Finding the share of Se replaced by P at which PtSe2 (CdI2 type) reaches a chosen distance to the site's neighbours

For PtSe2 (CdI2 type), the question is what share of Se replaced by P gives a distance to the site's neighbours of 2.5098 Å, within 0.0070 Å. Runs at different settings were calculated in VASP 6.6.1 with r2SCAN+D3(BJ). Only a fixed set of settings is available for the runs, namely 0, 5.56, 8.33 and 16.67 %.

The first run, at 8.33 %, gives 2.3832 Å. The result lies below the target, but with only one run it is not clear which way to move. A second run at 0 % gives 2.5141 Å. Since this lies within the tolerance, no further runs are needed.